We searched for the biaxial strain in its plane that brought the electron affinity of WTe2 (single layer) to 3.78 eV, within 0.01 eV, using PBEsol calculations in GPAW. Calculations were possible only at -0.8, 0, +0.8 and +1.6 %, so the search was restricted to these settings.

The first run, at 0 %, gave 3.54 eV. This came out too low, but one run alone did not show the direction, so a second run followed at -0.8 %, giving 3.48 eV.

That moved away from the target, and we turned to the other side with a run at +0.8 %, which gave 3.66 eV. A linear estimate from the last two runs put the target at about +1.87 %, so we ran at +1.6 %, the closest setting available. It gave 3.78 eV. With this result inside the tolerance, the search was complete after four runs.